Which of 12 tin-doped crystals that contain phosphorus has a substitution energy of 0.39 eV, to within 0.08 eV? Candidates are calculated one after another with PET-OMat-S+D3(BJ) in UPET.

Previous calculations give the following values of the change in volume per atom for the candidates.

| candidate | crystal structure | defect | change in volume (%) |
|---|---|---|---|
| Al5In2As4P3 | R3m | Sn-doped, cell of 42 atoms | 1.938 |
| Al2GaInP4 | Pm | Sn-doped, cell of 32 atoms | -0.224 |
| Ta2Nb2AsP3 | C2 | Sn-doped, cell of 32 atoms | 1.454 |
| AlInP2 | Cm | Sn-doped, cell of 32 atoms | 1.368 |
| AlGa5As3P3 | Cm | Sn-doped, cell of 36 atoms | 1.578 |
| InB3Sb2P2 | R3m | Sn-doped, cell of 32 atoms | 0.036 |
| In5BP2N4 | P3m1 | Sn-doped, cell of 36 atoms | 0.356 |
| Al2AsP | R3m | Sn-doped, cell of 28 atoms | 1.464 |
| Al5As2P3 | R3m | Sn-doped, cell of 40 atoms | 1.237 |
| In6SbAs2P3 | P3m1 | Sn-doped, cell of 36 atoms | 1.287 |
| AlIn5Sb2P4 | P3m1 | Sn-doped, cell of 36 atoms | -0.393 |
| Al3SbAsP | P3m1 | Sn-doped, cell of 24 atoms | 3.188 |

Earlier results for tin-doped crystals that contain phosphorus show that those with a larger change in volume per atom mostly have a higher substitution energy. This trend guides the choice of the next candidate.

For the first candidate, Sn-doped AlInP2, the calculation yields 1.31 eV.

That is too high, so the next candidate has a smaller change in volume per atom: Sn-doped In5BP2N4, at 0.356 %. It gives 0.41 eV.

The deviation from the target is within the tolerance, which identifies this crystal as the one sought.